**Formation energy screening of crystals that contain molybdenum against a target value**

This section searches 14 crystals that contain molybdenum for one with a formation energy of −0.7497 eV/atom within 0.0900 eV/atom. Each candidate's formation energy is calculated in turn with PBEsol, using VASP 6.6.1. The mean atomic mass is already known for every candidate and is listed below.

```
candidate   structure  mean atomic mass (u)
Mo2AsP          P-6m2                 74.45
Hf2Mo3C5         R-3m                 70.49
WMoSi2Ge2        C2/m                 80.20
Ni3Ag3Mo2          Pm                 86.45
Nb3W2Mo2         Fmm2                119.76
Sr2CaMoO6       Fm-3m                 40.73
NbMoO5           I4mm                 38.41
Cr2Mo5           Fmmm                 83.39
MoSiGe           Pnma                 65.55
Ti2NbMoSi4       Pmm2                 49.62
TiMo3N4          R-3m                 48.97
Ni2Mo        P6_3/mmc                 71.11
TiMo             C2/m                 71.91
TiNb2MoN4        P3m1                 48.21
```

In earlier work on crystals that contain molybdenum, those with a higher mean atomic mass were mostly found to have a higher formation energy. Candidates are picked with this in mind.

1. The first candidate is Sr2CaMoO6, whose formation energy comes out at −2.7340 eV/atom.
2. The value falls short of the target, so the next candidate should have a higher mean atomic mass. Cr2Mo5, at 83.39 u, gives 0.0782 eV/atom.
3. Linear estimate from the last two results: mean atomic mass about 70.83 u. Closest remaining candidate: Ni2Mo, at 71.11 u. Result: −0.0250 eV/atom.
4. The result lies above the target. The next choice, Ti2NbMoSi4, has a lower mean atomic mass of 49.62 u and gives −0.4745 eV/atom.
5. Since the result is above the target, TiNb2MoN4 is chosen next for its lower mean atomic mass of 48.21 u. Its result is −1.2082 eV/atom.
6. The result lies below the target. The next choice, TiMo3N4, has a higher mean atomic mass of 48.97 u and gives −0.7399 eV/atom.

This meets the target of −0.7497 eV/atom to within tolerance, and the search among the crystals ends.